**Adjustment of the band gap of MgGeO3 (Cmcm) by biaxial strain in the (010) plane**

At which biaxial strain in the (010) plane does the band gap of MgGeO3 (Cmcm) come to 2.588 eV, to within 0.030 eV? Calculations with vdW-DF-cx in VASP are used to answer this. Calculations are available only at the following settings: -2, -1, 0, +1 and +2 %.

The first run, at −1 %, gives 2.759 eV. The value is too high, and one run alone does not indicate how the setting should change. A second calculation at 0 % yields 2.602 eV. The deviation from the target is within the tolerance, and the search stops here.